In this example we search 14 crystals that contain tin for one with a Debye temperature of 270.54 K, within 20.00 K. Each candidate's Debye temperature is calculated in turn with optB88-vdW in CP2K. Earlier calculations give the volume per atom for every candidate, as shown here.

```
candidate         structure  volume per atom (Å³)
HfPdSn         half-Heusler                 21.71
SrSnO3     cubic perovskite                 13.99
SnC             zinc blende                 16.81
AuSnAs                   C2                 26.33
CsSnI2Cl             P4/mmm                 44.73
Ba2TiSnO6             Fm-3m                 13.95
LuPd2Sn             Heusler                 19.23
SiSn            zinc blende                 28.36
SiSnC2                P-4m2                 13.26
CaSnO3     cubic perovskite                 13.49
SiSn                   R-3m                 28.19
SnPb3Te4              Pm-3m                 35.88
MgSnO3     cubic perovskite                 13.12
SnPbO3     cubic perovskite                 14.25
```

For crystals that contain tin, earlier results suggest that the Debye temperature is mostly lower where the volume per atom is larger. This is our guide in choosing the next candidate. The first candidate is SnPbO3. Its Debye temperature comes out as 415.26 K. Too high. Following the rule of thumb, we move to a larger volume per atom and try HfPdSn (21.71 Å³), which gives 274.92 K. That is close enough to the target of 270.54 K, so the search ends with this crystal.